The question is at which share of Ta replaced by Hf the formation energy of Ta3Si2Ge4 (C222) comes to −0.274 eV/atom to within 0.020 eV/atom. It is answered by calculations with rev-vdW-DF2 in CP2K 2026.2. The available settings are limited to 0, 33.3, 66.7 and 100 %, and each run uses one of these.

The first run is made at 66.7 % and gives −0.385 eV/atom.

Too low. To learn which direction raises it, the next run is at 0 %, which gives −0.244 eV/atom.

Bracket: 0 % to 66.7 %. Next run at 33.3 %, within the bracket: −0.319 eV/atom.

No setting meets the tolerance. The target of −0.274 eV/atom lies between the results for the neighbouring settings 0 % and 33.3 %, but neither result is close enough. The nearer is 0 %, with −0.244 eV/atom. A straight line between the two results reaches the target at about 13 %.